## Finding the pressure at which GeBi2Te2S2 (I-4m2) reaches a target density

The question here is at which pressure the density of GeBi2Te2S2 (I-4m2) reaches 6.992 g/cm³, within 0.040 g/cm³. Calculations with MACE-MPA-0 in MACE 0.3.16 are used to answer it. Within this work, runs are possible at 0, 2, 4, 6 and 8 GPa and at no other settings.

Starting at 0 GPa, the calculation gives 6.375 g/cm³. It is known that pressure raises the density. With the present value too low, the next run therefore uses 4 GPa, which yields 6.830 g/cm³. Drawing a straight line through the last two results puts the target at about 5.4 GPa, so the next run is at 6 GPa, the nearest setting available. It gives 7.016 g/cm³. With this value inside the tolerance, the search is complete after three runs.